Screening crystals that contain magnesium for a wanted transverse speed of sound

The question is which of 11 crystals that contain magnesium reaches a transverse speed of sound of 2.04 km/s, to within 0.10 km/s. Each candidate is calculated in turn using WC in SIESTA 5.4.2.

Each candidate's mean atomic mass is known in advance and is given in the following table.

| candidate | mean atomic mass (u) |
|---|---|
| MgZrN2 (R-3m) | 36 |
| MgTe (wurtzite) | 76 |
| Mg2HgTe2Se (P3m1) | 97 |
| MgHgSe2 (P3m1) | 96 |
| MgGeN2 (R-3m) | 31 |
| MgZn2CdO4 (I-42m) | 41 |
| Mg2ZnCdSe4 (P-42m) | 68 |
| MgSnN2 (R-3m) | 43 |
| CaMg2Bi2 (P-3m1) | 101 |
| MgGeN2 (R3m) | 31 |
| Mg3SO2 (P-3m1) | 23 |

For crystals that contain magnesium, earlier results show that a higher mean atomic mass mostly goes with a lower transverse speed of sound, and the choice of candidates followed this trend.

The first calculation, for MgGeN2 (R3m), gives 3.87 km/s. Because this is too high, we move to a higher mean atomic mass and calculate MgTe, whose mean atomic mass is 76 u. This gives 1.70 km/s. From a straight line through the last two results, the target should lie at a mean atomic mass of about 69 u. Mg2ZnCdSe4, at 68 u, is the nearest of those left and gives 1.94 km/s. This is within the tolerance, and the search ended after three runs with this crystal.